The question here is which of 8 crystals of space group P4/mmm that contain carbon has a density of 7.0 g/cm³, to within 0.3 g/cm³. I calculated the density of the candidates one after another with PBE, using VASP.

The table below gives the known mean atomic mass of every candidate.

<table>
<tr><th>candidate</th><th>mean atomic mass (u)</th></tr>
<tr><td>NbW3C4</td><td>87</td></tr>
<tr><td>Hf2TaNbC4</td><td>85</td></tr>
<tr><td>Ta2NbVC4</td><td>69</td></tr>
<tr><td>ZrNbC2</td><td>52</td></tr>
<tr><td>BaFeCO2</td><td>47</td></tr>
<tr><td>Sr2CuCBr</td><td>66</td></tr>
<tr><td>ZrAlC2</td><td>36</td></tr>
<tr><td>ZrHfCN</td><td>74</td></tr>
</table>

For crystals of space group P4/mmm that contain carbon, previous results indicate that the density is mostly higher when the mean atomic mass is higher. This guided my selection.

My first calculation was for Ta2NbVC4, giving 10.6 g/cm³. With the result too high, I selected BaFeCO2, which has a lower mean atomic mass of 47 u. It yielded 6.0 g/cm³. Drawing a straight line through the two most recent points, I expect the target at a mean atomic mass of roughly 52 u. I therefore calculated ZrNbC2, whose mean atomic mass of 52 u is the closest left, and obtained 7.1 g/cm³. The crystal thus meets the criterion, and the search was complete after three runs.